Which of 15 crystals of space group R-3m has a density of 7.61 g/cm³, within 0.30 g/cm³? We calculate the density one candidate at a time with PBEsol in the unnamed plane-wave code. The known mean atomic mass of every candidate appears in the following table.

| candidate | mean atomic mass (u) |
|---|---|
| ZrS | 61.6 |
| Sn2Rh3S2 | 87.2 |
| Be | 9.0 |
| Bi2Se3 | 131.0 |
| KZr4As3 | 78.6 |
| GeP3 | 41.4 |
| FeAgSe2 | 80.4 |
| Ru | 101.1 |
| Nb2BiN | 102.2 |
| NiO2 | 30.2 |
| I | 126.9 |
| CaSi2 | 32.1 |
| Mg | 24.3 |
| Te | 127.6 |
| As | 74.9 |

Earlier results for crystals of space group R-3m show that those with a higher mean atomic mass mostly have a higher density. We use this to guide the choice.

The first candidate is Nb2BiN, and its density comes out as 10.25 g/cm³. Too high, so we pick As, with a lower mean atomic mass of 74.9 u, and get 6.30 g/cm³. Fitting a straight line to the last two results gives about 84.0 u for the mean atomic mass. The closest candidate left is Sn2Rh3S2 (87.2 u), which yields 8.35 g/cm³. From the last two points, a straight line gave about 82.8 u for the mean atomic mass at the target. FeAgSe2, with 80.4 u, was nearest among those left and gave 7.71 g/cm³. This crystal meets the target of 7.61 g/cm³, so the search ends after four runs.